## A target formation energy among crystals of space group C2

The question: which of 12 crystals of space group C2 has a formation energy of −1.685 eV/atom, within 0.070 eV/atom? The formation energy is calculated with PET-MAD-S 1.6+D3(BJ) in UPET, one candidate at a time.

We already know the mean atomic mass of every candidate. It is listed below:

```json
[
  {"candidate": "Ga2In2SbAs2P", "mean atomic mass (u)": 84},
  {"candidate": "TaNb3P4", "mean atomic mass (u)": 73},
  {"candidate": "AlGaIn4Sb2As4", "mean atomic mass (u)": 92},
  {"candidate": "Ti3Br5ClF6", "mean atomic mass (u)": 46},
  {"candidate": "Ga2In2Sb3P", "mean atomic mass (u)": 96},
  {"candidate": "YSc4Al4GaN10", "mean atomic mass (u)": 29},
  {"candidate": "Hf3Si3N8", "mean atomic mass (u)": 52},
  {"candidate": "Si3Ge3N8", "mean atomic mass (u)": 30},
  {"candidate": "In2Ag2TeSe3", "mean atomic mass (u)": 101},
  {"candidate": "Sc2In2As3F3", "mean atomic mass (u)": 60},
  {"candidate": "Li2Al2TeSe3", "mean atomic mass (u)": 54},
  {"candidate": "Zn4Ge2SnPbAs8", "mean atomic mass (u)": 83}
]
```

Earlier results on crystals of space group C2 help here. Where the mean atomic mass is higher, the formation energy is mostly higher. The next candidate is chosen on this basis.

1. We calculate Si3Ge3N8 first. Its formation energy is −0.735 eV/atom.
2. The result is too high. YSc4Al4GaN10 has a lower mean atomic mass, namely 29 u. It comes out at −1.675 eV/atom.

That crystal meets the target of −1.685 eV/atom. The search ends after two runs.